Screening crystals that contain bismuth by mean nearest-neighbour distance

This search covers 15 crystals that contain bismuth. The goal is a mean nearest-neighbour distance of 2.765 Å, within 0.040 Å. Each candidate is calculated in turn with SevenNet-l3i5+D3(BJ) in SevenNet.

Each candidate has a known mean atomic mass. These values are listed here.

| candidate | mean atomic mass (u) |
|---|---|
| Bi2Sb2Te3Se3 (C2/m) | 128.12 |
| BiAsTeSe2 (R3m) | 113.89 |
| Ge3SnBi4O14 (R-3m) | 63.48 |
| LaBiO3 (R3c) | 79.18 |
| Bi3SbBr4O4 (I4mm) | 94.36 |
| Bi2Te2S (R3m) | 141.04 |
| LaAl2BiO6 (P4_2/mcm) | 49.78 |
| Bi2BrClO2 (Imma) | 94.22 |
| Bi4SeS5 (Pm) | 107.52 |
| NaLiBi2O6 (R32) | 54.39 |
| Li2YBiS4 (C2/m) | 55.00 |
| TaNbBi2O8 (P2/c) | 68.32 |
| Bi4Se3S3 (P2/m) | 116.90 |
| ScAl2BiO6 (I-42m) | 40.39 |
| Bi2Sb2Te2Se3S (Cm) | 118.57 |

Earlier results for crystals that contain bismuth show a trend. Those with a higher mean atomic mass mostly have a larger mean nearest-neighbour distance. This trend guides the choice of candidates.

The first candidate is LaAl2BiO6. Its mean nearest-neighbour distance comes out as 2.022 Å.

The value is too low. The next crystal, BiAsTeSe2, has a higher mean atomic mass of 113.89 u. The result is 2.813 Å.

A straight line through the last two results puts the target at a mean atomic mass of about 110.00 u. Of the crystals left, Bi4SeS5 comes nearest, with 107.52 u. It gives 2.781 Å.

The result is within the tolerance of the target. This crystal is the answer, found after three runs.